Using GPAW and PBE, the effective hole mass is calculated for candidates from a set of 12 crystals of space group P3m1, one at a time, until a value within 0.04 mₑ of 0.25 mₑ is found.

For each candidate, the band gap from earlier calculations is as follows.

| candidate | band gap (eV) |
|---|---|
| Be2CdHgTe4 | 0.8 |
| Al4SbAs2P | 0.5 |
| Ti3Pt3SiGe2 | 0.9 |
| ZnBeTeSe | 1.2 |
| Ga3As2P | 0.5 |
| HgPbSe2 | 0.4 |
| Mg8TeSe3S4 | 1.3 |
| Cd6SeS5 | 0.7 |
| Li3LaSeC | 1.6 |
| SrCeO3 | 1.8 |
| Zn3BeS4 | 2.5 |
| MgHgS2 | 0.8 |

Selection rule, valid for crystals of space group P3m1: a larger band gap mostly indicates a larger effective hole mass, according to earlier results.

Starting with Ti3Pt3SiGe2, the calculation yields an effective hole mass of 0.69 mₑ.

The value is too high. Al4SbAs2P, with its smaller band gap of 0.5 eV, is calculated next and yields 0.27 mₑ.

The result agrees with the target of 0.25 mₑ within the tolerance. This crystal is therefore the one sought, found after two runs.